Searching crystals of space group I-42d for a wanted minimum direct gap

I am searching 12 crystals of space group I-42d for a minimum direct gap of 1.158 eV, within 0.100 eV, calculating one candidate at a time with LDA in SIESTA 5.4.2. I collected the volume per atom of the candidates from earlier calculations:

| candidate | volume per atom (Å³) |
|---|---|
| NaBO2 | 8.208 |
| MgIn2Se4 | 25.146 |
| GaAlAs2 | 22.462 |
| SiS2 | 20.122 |
| GaCuTe2 | 26.675 |
| MgSiN2 | 10.432 |
| Al2CS | 14.981 |
| GaCuSe2 | 21.462 |
| LiAlS2 | 19.074 |
| CdSiAs2 | 23.392 |
| MgSiP2 | 20.473 |
| GaCuS2 | 17.956 |

Among crystals of space group I-42d, a larger volume per atom has mostly gone with a smaller minimum direct gap in earlier results, so I let that guide the choice.

For NaBO2, the first candidate, the result is 6.718 eV.

Too high. I moved to MgIn2Se4, whose volume per atom is larger (25.146 Å³), and got 1.019 eV.

A straight line through the last two results puts the target at a volume per atom of about 24.733 Å³. Among those left, CdSiAs2 comes nearest (23.392 Å³), and it gives 0.690 eV.

Against the rule of thumb, CdSiAs2 took the result further from the target, which shows the volume per atom is not all that matters. To bring the value up I chose GaCuSe2, whose volume per atom of 21.462 Å³ is smaller. Its result is 0.249 eV.

GaCuSe2 went the wrong way, contrary to the rule of thumb. Clearly the volume per atom is not the only factor. To bring the value up I chose LiAlS2, whose volume per atom of 19.074 Å³ is smaller. Its result is 3.200 eV.

The last two results point, along a straight line, to a volume per atom near 20.726 Å³. I ran MgSiP2, whose volume per atom is 20.473 Å³, and got 1.179 eV.

Good enough: this crystal meets the target, and it took six runs.